Al2Ga3InAs6 (P31m): the biaxial strain in the (0001) plane at which a target mean nearest-neighbour distance is reached

For Al2Ga3InAs6 (P31m), the biaxial strain in the (0001) plane is to be found at which the mean nearest-neighbour distance comes to 2.480 Å, with a tolerance of 0.001 Å. The runs are done with PBEsol in the unnamed plane-wave code. Only the settings -0.8, 0, +0.8 and +1.6 % can be used for the runs.

First, -0.8 % is tried. This gives 2.453 Å. Because stretching a crystal usually moves its atoms apart, a value that is too low indicates on which side the next setting should lie. The setting 0 % was taken and yielded 2.463 Å. The last two runs are joined by a straight line, which meets the target at about +1.36 %. The nearest setting, +1.6 %, gives 2.480 Å. This result is accepted, as it falls within the tolerance of the target. The search required three runs.